**Target density for RbLaIrO4 (I4mm): a search over biaxial strain in the (100) plane**

I search for the biaxial strain in the (100) plane that brings the density of RbLaIrO4 (I4mm) to 7.898 g/cm³ ± 0.010 g/cm³, calculating with PBE in SIESTA. Available settings: -1, 0, +1 and +2 %. Calculations at other settings are not possible.

My first run is at +2 %. It gives 7.700 g/cm³. Result so far: too low. It is known that stretching a crystal usually lowers its density, which points to 0 %. That run gives 7.836 g/cm³. Drawing a straight line through the last two results puts the target near -0.9 %. At -1 %, the nearest setting, I obtain 7.904 g/cm³. The value is close enough to 7.898 g/cm³, so I end the search after three runs.